### The band gap across crystals that contain potassium and the search for a desired value

Which of 8 crystals that contain potassium attains a band gap of 3.63 eV, within a tolerance of 0.10 eV? Candidates are calculated in turn, at the B3LYP level in PySCF. The geometries used here are those obtained from an earlier relaxation with PBEsol. The mean atomic mass is already known for every candidate and is listed in the following table.

| candidate | mean atomic mass (u) |
|---|---|
| K3BaSe2Br (P4/mmm) | 70.4 |
| K3BaSe2Cl (P4/mmm) | 64.0 |
| K3SbS4 (I-43m) | 45.9 |
| KCl (rock salt) | 37.3 |
| K3BaSe2I (P4/mmm) | 77.1 |
| KAg2PS4 (I-42m) | 51.8 |
| KBr (CsCl type) | 59.5 |
| KCdSb (P4/nmm) | 91.1 |

Earlier results for crystals that contain potassium show that those with a higher mean atomic mass mostly have a smaller band gap, and this guides the choice of candidate. First in line is KCl, with a calculated band gap of 6.92 eV. The next candidate, K3BaSe2Cl, has a higher mean atomic mass, namely 64.0 u, since the last result was too high. Its value is 2.11 eV. Joining the last two results by a straight line suggests a mean atomic mass near 55.6 u. Among those left, KAg2PS4 (51.8 u) is the nearest and gives 2.62 eV. The value lies below the target, and K3SbS4, whose mean atomic mass of 45.9 u is lower, is tried next. The result is 3.65 eV. This is the crystal that was sought, and the search ends after four runs.